For C (graphite), the task is to find the biaxial strain in the plane normal to [001] at which the pressure equals -28.4 GPa to within 3.0 GPa. The runs below are PBEsol calculations done in the unnamed plane-wave code. You may choose only among -3.41, -0.76, +1.53, +3.73 and +4.9 %, since no other settings can be run.

As a starting point, we take +1.53 %. The result is -12.7 GPa. We know that stretching a crystal lowers the pressure in it. With the current value too high, this points to +4.9 % as the next setting, which gives -33.9 GPa. From the last two runs, a linear estimate gives about +4.0 %. The run at +3.73 %, the nearest setting available, yields -27.5 GPa. That is close enough to -28.4 GPa, and no further runs are needed.